Among 11 films with (11-20) faces, we search for one with a surface energy of 0.596 J/m², within 0.030 J/m². Candidates are calculated one at a time with PBEsol in GPAW.

Earlier calculations provide the mean nearest-neighbour distances below for the candidates.

\begin{tabular}{lrrr}
\hline
candidate & crystal structure & film & mean nearest-neighbour distance (Å) \\
\hline
ScAl2P3(11-20) & P-6m2 & 3.6 Å & 2.402 \\
Cs2GeCS(11-20) & P-6m2 & 7.1 Å & 2.766 \\
AlBSbN(11-20) & P3m1 & 3.4 Å & 1.717 \\
La2SO2(11-20) & P-3m1 & 6.0 Å & 2.421 \\
Ga2TeSe(11-20) & R-3m & 7.9 Å & 2.632 \\
CoCu2(11-20) & CdI2 type & 6.2 Å & 2.398 \\
HgZnTe2(11-20) & R3m & 4.4 Å & 2.610 \\
MgCdTe2(11-20) & R3m & 4.6 Å & 2.724 \\
SnGeSiC(11-20) & P3m1 & 3.7 Å & 1.996 \\
AlBBiAs(11-20) & R3m & 5.9 Å & 2.145 \\
MgZn3S4(11-20) & P3m1 & 9.6 Å & 2.297 \\
\hline
\end{tabular}

Earlier results for films with (11-20) faces show that those with a larger mean nearest-neighbour distance mostly have a lower surface energy, which guides the choice. The first candidate is SnGeSiC(11-20), with a surface energy of 0.846 J/m². This is too high, so a crystal with a larger mean nearest-neighbour distance is next: AlBBiAs(11-20), at 2.145 Å. It gives 0.615 J/m². The result meets the target of 0.596 J/m² within tolerance, and the search ends with this crystal after two runs.